ZrN (rock salt): finding the share of Zr replaced by Hf that gives a chosen lattice parameter a

The task is to find the share of Zr replaced by Hf that gives ZrN (rock salt) a lattice parameter a of 4.4998 Å, to within 0.0030 Å. The lattice parameter a is calculated with PBEsol in VASP. Runs are possible at 0, 25, 50, 75 and 100 % and at no other setting.

A first calculation at 25 % gives 4.5387 Å. The value exceeds the target. To learn the direction, we try 0 %, which gives 4.5547 Å. A linear estimate from the last two runs puts the target near 86 %. We run at 75 %, the closest available setting, and obtain 4.5066 Å. A further step in the same direction is needed. The run at 100 % gives 4.4905 Å. No available setting meets the target of 4.4998 Å. The two neighbouring settings 75 % and 100 % give results on either side of it. Both miss the tolerance. The nearest result is that of 75 %, which gives 4.5066 Å. Linear interpolation places the target at about 86 %.